Out of 11 crystals of space group Pmm2 that contain phosphorus, I looked for one with a volume per atom of 24.8 Å³, within 0.5 Å³. Each candidate was calculated in turn using GFN1-xTB in tblite 0.8.0.

The mean atomic mass of each candidate is already known and is listed in the table below.

```
candidate	mean atomic mass (u)
Al3SbAsP3	46
Ga4SbAs2P	73
Ga3InSbP3	67
Al6SbP5	37
Al4SbP3	40
GaB3PN3	22
AlGa3SbAsP2	62
In3AsP2	80
B4P3N	19
Al5InP6	36
Al2InBP4	38
```

Earlier results for crystals of space group Pmm2 that contain phosphorus show that those with a higher mean atomic mass mostly have a larger volume per atom, and this was used to guide the choice of candidates.

First, AlGa3SbAsP2 was calculated, and the result is 23.7 Å³. The value is below the target, so the next candidate has a higher mean atomic mass. This is Ga3InSbP3 (67 u), which gives 24.3 Å³. As this falls within the tolerance, this crystal is the one sought, and no further crystals were examined.